### Looking for a target elastic constant C12 among crystals of space group Pm-3m

Take 14 crystals of space group Pm-3m. We're looking for an elastic constant C12 of 27.0 GPa, to within 6.0 GPa. We compute one candidate at a time, with SevenNet-l3i5 in SevenNet 0.13.0. We already know the mean nearest-neighbour distance of each candidate from earlier calculations. Here they are.

| candidate | mean nearest-neighbour distance (Å) |
|---|---|
| LaB6 | 1.86 |
| La3ScO | 2.76 |
| Mg3SnO | 2.34 |
| Sc3InN | 2.42 |
| Hf3TiN4 | 2.24 |
| Hf3NbN4 | 2.26 |
| Sb | 3.11 |
| Ca3ZnO4 | 2.36 |
| Zr3NbN4 | 2.29 |
| La3GaO | 2.73 |
| Ti3InN4 | 2.19 |
| Mg3ZnS4 | 2.60 |
| CoNi3Cu8 | 2.35 |
| YC6 | 1.56 |

We look at earlier results for crystals of space group Pm-3m. Those with a larger mean nearest-neighbour distance mostly show a lower elastic constant C12. So we choose with that in mind.

1. First candidate: Mg3ZnS4. Result: 53.3 GPa.
2. That's above the target. We go for a larger mean nearest-neighbour distance: La3GaO, with 2.73 Å. Result: 46.4 GPa.
3. Linear estimate: a mean nearest-neighbour distance of about 3.10 Å. Closest remaining: Sb, at 3.11 Å. Value: 25.7 GPa.

That is close enough to 27.0 GPa. We are done after three runs.